The aim of this search is to find which of 11 crystals of three elements has a band gap of 1.77 eV, within 0.06 eV. The band gap is calculated with LDA in PySCF for one candidate at a time. Structural relaxation had been carried out with HSE06 before the properties were calculated. The known values of the mean atomic mass for the candidates are collected in the following table.

| candidate | mean atomic mass (u) |
|---|---|
| Ba2HfSe4 (I4/mmm) | 110 |
| CaCu2Te2 (P-3m1) | 84 |
| CaTiO3 (cubic perovskite) | 27 |
| CdSiAs2 (I-42d) | 73 |
| AlInAs2 (P3m1) | 73 |
| CaCu2Se2 (P-3m1) | 65 |
| ZnSiAs2 (I-42d) | 61 |
| SrTiO3 (cubic perovskite) | 37 |
| Hf2CN4 (P-3m1) | 61 |
| Ga2SbP (P-4m2) | 73 |
| HfPb2Se4 (I4/mmm) | 130 |

Earlier results suggest a useful rule for crystals of three elements: where the mean atomic mass is higher, the band gap is mostly smaller. The search followed this rule in choosing candidates.

1. The first candidate is HfPb2Se4, and its band gap comes out as 0.35 eV.
2. Since the result lies below the target, the next candidate should have a lower mean atomic mass. This is CdSiAs2, with 73 u, and its calculation gives 0.49 eV.
3. As this is below the target, the next candidate is CaTiO3, whose mean atomic mass of 27 u is lower. Its calculation yields 1.77 eV.

Since this lies within the tolerance, the crystal in question is the one sought, and the search stops after three runs.